Which of the 8 sheets that contain manganese reaches a density of states near the Fermi level of 0.526 states/eV per atom, within 0.010 states/eV per atom, follows from calculations with rev-vdW-DF2 in VASP, run for one candidate at a time. The following table gives the mean nearest-neighbour distance of each candidate from earlier calculations.

```
candidate          form  mean nearest-neighbour distance (Å)
MnNiSe2        4 layers                                 2.36
MnCrP2S6       2 layers                                 2.15
MnFeCl4        2 layers                                 2.48
MnSiS3     single layer                                 2.32
MnNiTe2        2 layers                                 2.56
MnSeS          2 layers                                 2.36
MnGe2Te4       2 layers                                 2.75
MnOF           2 layers                                 1.90
```

In earlier results for sheets that contain manganese, the density of states near the Fermi level is mostly higher when the mean nearest-neighbour distance is larger. The candidates are chosen with this in mind.

The first candidate is MnFeCl4. Its density of states near the Fermi level is 0.663 states/eV per atom.

The value is too high, so MnSiS3, with a smaller mean nearest-neighbour distance of 2.32 Å, comes next and gives 0.448 states/eV per atom.

That is too low, so the next candidate has a larger mean nearest-neighbour distance: MnNiSe2, with a mean nearest-neighbour distance of 2.36 Å. It gives 0.525 states/eV per atom.

This matches the target of 0.526 states/eV per atom, and the search ends after three runs.